The question was at which share of Ge replaced by Si the volume per atom of BaZrAl4Ge4 (P2/m) reaches 20.879 Å³, within 0.060 Å³. We answered it with MACE-MPA-0 calculations in MACE 0.3.16. Only the settings 0, 25, 50, 75 and 100 % were available for the runs.

At 50 %, the first calculation gave 21.441 Å³. Too high. With only one point the direction was unclear, so we ran a second calculation at 0 %, which gave 21.995 Å³. This moved away from the target. We went to the other side, to 100 %, and got 20.878 Å³. With that, the target was met and the search was closed.